### Looking through crystals of space group R3 for the right band gap

In this example we search 14 crystals of space group R3 for one with a band gap of 1.444 eV, within 0.200 eV. Each candidate's band gap is calculated in turn with r2SCAN in the unnamed code.

Earlier calculations give the mean nearest-neighbour distance for every candidate, as shown here.

| candidate | mean nearest-neighbour distance (Å) |
|---|---|
| LiAgBi2O6 | 2.1288 |
| AlGaIn2S6 | 2.4395 |
| Co3IrSi4 | 2.3230 |
| GaIn3O6 | 2.0453 |
| CrWN2 | 2.0695 |
| Sc3AlO6 | 1.9727 |
| Ni4Si3Sn | 2.3488 |
| Co4SiGe3 | 2.3280 |
| GdGa3O6 | 1.9682 |
| ScAlGaBiO6 | 1.9782 |
| HfTiGaCuO6 | 1.9376 |
| AlGaIn2Se6 | 2.5823 |
| InNi2SbO6 | 2.0173 |
| ScAl2GaO6 | 1.8972 |

We can use earlier results for crystals of space group R3 here: those with a larger mean nearest-neighbour distance mostly have a smaller band gap, so this guides the choice.

We begin with LiAgBi2O6, which gives a band gap of 0.000 eV.

The result is below the target, so the next candidate should have a smaller mean nearest-neighbour distance. We choose GdGa3O6, with 1.9682 Å, and get 3.466 eV.

A straight line through the last two results puts the target at a mean nearest-neighbour distance of about 2.0619 Å. Of the crystals left, CrWN2 comes nearest, with 2.0695 Å, and it gives 0.000 eV.

Using a linear estimate from the last two results, the target should lie at a mean nearest-neighbour distance of about 2.0273 Å. The nearest candidate left is InNi2SbO6, at 2.0173 Å, which gives 1.376 eV.

This lies within the tolerance, so we have found our crystal after four runs.